Question: at which pressure does the volume per atom of BaTi2PbO6 (Amm2) come to 11.914 Å³, within 0.070 Å³? I answer it with PBEsol calculations in VASP. I have no settings other than 0, 5, 10 and 20 GPa to work with.

Starting point 0 GPa. Result: 12.505 Å³.

The value so far is too high. Since pressure lowers the volume per atom, I moved to 10 GPa, which gave 11.736 Å³.

Bracketed by 0 GPa and 10 GPa. I try 5 GPa, which lies between, and get 12.063 Å³.

There is no setting to report. The target sits between the results for the adjacent settings 5 GPa and 10 GPa, and neither is close enough. Of the two, 5 GPa is closer (12.063 Å³). On a straight line between them, 11.914 Å³ corresponds to about 7.3 GPa.